The question considered is which of 8 crystals of space group Cm reaches a shear modulus of 26 GPa, with a tolerance of 3 GPa. The shear modulus is computed candidate by candidate, with PET-OMat-S in UPET 0.3.1. The volume per atom of each candidate is known from earlier calculations and is listed below.

```
candidate     volume per atom (Å³)
Nb3Co6PtW3                   13.74
Sr3Zr3Co2Ni2                 23.76
Ta5NbN6                      11.60
MgFeSe2                      25.07
Al6Ni3PtRu2                  13.00
Si5Ge5SnC                    20.75
Al3GaB2As6                   20.09
Si7GeSn4                     25.44
```

In earlier results for crystals of space group Cm, the shear modulus was mostly lower when the volume per atom was larger. This tendency is used to select among the candidates.

1. The first calculation, for MgFeSe2, yields 14 GPa.
2. This result is too low. A crystal with a smaller volume per atom is therefore next. This is Sr3Zr3Co2Ni2, with a volume per atom of 23.76 Å³. It gives 21 GPa.
3. Since the result is below target, Si5Ge5SnC is chosen for its smaller volume per atom of 20.75 Å³. It gives 52 GPa.

The search ended without a match. Taken together, the results so far and the search rule place the wanted crystal at a volume per atom between 20.75 Å³ and 23.76 Å³, but none of the untried candidates falls in that range. The closest result was that of Sr3Zr3Co2Ni2, at 21 GPa.